# Finding the shear strain between [11-20] and [1-100] that gives Ca2HN (P-3m1) a chosen minimum direct gap

The aim is to find the shear strain between [11-20] and [1-100] at which the minimum direct gap of Ca2HN (P-3m1) reaches 1.764 eV, within 0.010 eV. Calculations with PBE in VASP 6.6.1 answer this. The calculations are available only at the following settings: 0, +1.5, +3 and +4.5 %.

The first run, at 0 %, gives 1.840 eV. The first run was made at an extreme setting. Its result was too high. This left only the settings on one side as candidates. The next choice was +3 %, which gave 1.681 eV. A linear estimate puts the target at roughly +1.4 %. The nearest setting, +1.5 %, gives 1.760 eV. The result meets the target of 1.764 eV within the tolerance. No further run is needed, and the search ends after three runs.

The complete set of runs is given below in the order of execution.

| strain (%) | minimum direct gap (eV) |
|---|---|
| 0 | 1.840 |
| 3 | 1.681 |
| 1.5 | 1.760 |